## Screening crystals that contain palladium for a target density

Calculations with the unnamed code at the r2SCAN level were carried out candidate by candidate to find which of 14 crystals that contain palladium has a density of 9.608 g/cm³ within 0.200 g/cm³.

The previously known mean atomic masses of the candidates are collected in the following table.

| candidate | mean atomic mass (u) |
|---|---|
| La2Pd4AsP3 (Amm2) | 87.13 |
| PdPtSi2 (Pmc2_1) | 89.42 |
| In6Pd (P4/mmm) | 113.62 |
| InPd2Sn (P4/mmm) | 111.59 |
| Pd3P (Pnma) | 87.56 |
| PdPtSi (Pm) | 109.86 |
| InCu4Pd (F-43m) | 79.24 |
| Ti3Pd (Cu3Au type) | 62.51 |
| Pd3Si2 (P-3m1) | 75.09 |
| NiPdSiGe (P2_1) | 66.46 |
| InAuPdSb (P3m1) | 134.99 |
| AuPd (CsCl type) | 151.69 |
| V4Pd5 (I4/mmm) | 81.76 |
| PdIrSiGe (Pm) | 99.84 |

For crystals that contain palladium, earlier results indicate that the density is mostly higher where the mean atomic mass is higher. We use this to guide the choice.

The search starts with PdIrSiGe, which yields a density of 10.927 g/cm³.

With the result above the target, we turned to Pd3P, whose mean atomic mass of 87.56 u is lower, and found 9.926 g/cm³.

On a linear estimate, the target should be met at a mean atomic mass near 83.66 u. V4Pd5, with a mean atomic mass of 81.76 u, is the nearest of the remaining crystals and gives 9.645 g/cm³.

After three runs, V4Pd5 yields 9.645 g/cm³, which satisfies the target.